## HfN (rock salt): thickness of a film with (001) faces needed for a given surface energy

At which thickness of a film with (001) faces does HfN (rock salt) have a surface energy of 1.058 J/m²? Tolerance 0.010 J/m². Runs use SevenNet-0 in SevenNet. We can compute at 6.8, 11.3, 15.9 and 20.4 Å and at no other settings.

At 11.3 Å the value is 1.141 J/m². Over the target. A second setting is needed, 6.8 Å. Result is 1.330 J/m².

Wrong way. Tried the other side, at 15.9 Å: 1.057 J/m². The result is within the tolerance. The search is finished after three runs.